The biaxial strain in the (10-10) plane at which MoN (WC type) reaches a target mean nearest-neighbour distance

Which biaxial strain in the (10-10) plane gives MoN (WC type) a mean nearest-neighbour distance of 2.152 Å, within 0.002 Å? We address this with PBEsol calculations in the unnamed plane-wave code. Calculations are available only at -3, -2, -1 and 0 %.

Our first run uses 0 % and returns 2.166 Å. The result to date is too high. The next step follows from the fact that stretching a crystal usually moves its atoms apart. Setting -2 % gives 2.137 Å.

A straight line through the last two runs reaches the target near -1.0 %. The nearest available setting is -1 %. It gives 2.151 Å. With this result inside the tolerance, the search stops.